The aim is to find the biaxial strain in the (010) plane at which the maximum zone-centre phonon frequency without LO shift of Si3Sn (Fmm2) reaches 476.34 cm⁻¹, within 1.00 cm⁻¹. Calculations with PBE in VASP answer this. Only the settings -1.5, -0.75, 0, +0.75 and +1.5 % were available for the runs.

Run one is at 0 %, with a result of 465.69 cm⁻¹. The value falls short of the target. A second run at -0.75 % is needed to find the direction. It yields 470.80 cm⁻¹.

A straight line through the last two runs reaches the target at about -1.56 %. The nearest available setting is -1.5 %. It gives 475.80 cm⁻¹. This value meets the target of 476.34 cm⁻¹ within the tolerance. The search is complete.